Among 10 crystals that contain sulfur, which one has a band gap of 0.6 eV (within 0.1 eV)? We compute candidates singly with PBEsol+D3(BJ) in GPAW 26.7.0. All structures were relaxed with r2SCAN before these calculations. The candidates and their known mean atomic masses:

```
candidate      structure  mean atomic mass (u)
Cu2HgSnTeSeS2         Cm                    90
MgZn4S5              I-4                    45
InSnPS6               R3                    51
ZnGaAsS              R3m                    61
Mg3ZnSe2S2            C2                    45
SrSnS3            P6_3mc                    61
Ga2SeS            Pmn2_1                    63
Hg3SeS2               Cm                   124
MgHg4S5              I-4                    99
Mg4Te2SeS          P-42m                    58
```

To choose candidates, we use a trend from earlier results: among crystals that contain sulfur, a higher mean atomic mass mostly comes with a smaller band gap. A first calculation for Hg3SeS2 yields 0.0 eV. That is too low, so we take a crystal with a lower mean atomic mass: MgHg4S5, with 99 u. It gives 0.2 eV. Fitting a straight line to the last two results places the target at a mean atomic mass of about 49 u. InSnPS6, at 51 u, is the closest of those left, and its result is 0.6 eV. With this the target 0.6 eV is reached, and this crystal is our answer. The search uses three runs.